The aim is to find, among 11 crystals that contain mercury, a crystal whose minimum optical phonon frequency is 39.9 cm⁻¹ to within 1.0 cm⁻¹. Candidates are calculated one after another using AM05 in SIESTA 5.4.2. For each candidate, the bulk modulus has already been calculated. These values are as follows.

```
candidate          bulk modulus (GPa)
Hg3SeS2 (Imm2)                     70
MgHgS2 (R3m)                       55
MgHg2Te3 (P3m1)                    38
NaAgHgTe2 (P-4m2)                  39
LaAl3Hg (I4mm)                     83
Zn2CdHgS4 (Cm)                     64
Mg3HgSe2S2 (Cmm2)                  52
TiHgN2 (P3m1)                     136
Hg4Se3S (P3m1)                     53
NaLiHgTe2 (P-4m2)                  33
Zn2HgS3 (P3m1)                     65
```

Among crystals that contain mercury, a higher bulk modulus has in earlier results mostly gone together with a higher minimum optical phonon frequency. The search makes use of this tendency. The first candidate is NaLiHgTe2, with a minimum optical phonon frequency of 30.0 cm⁻¹. The last value being too low, Mg3HgSe2S2 follows, with a higher bulk modulus of 52 GPa. It returns 39.7 cm⁻¹. This crystal therefore meets the requirement, and the search concludes after two runs.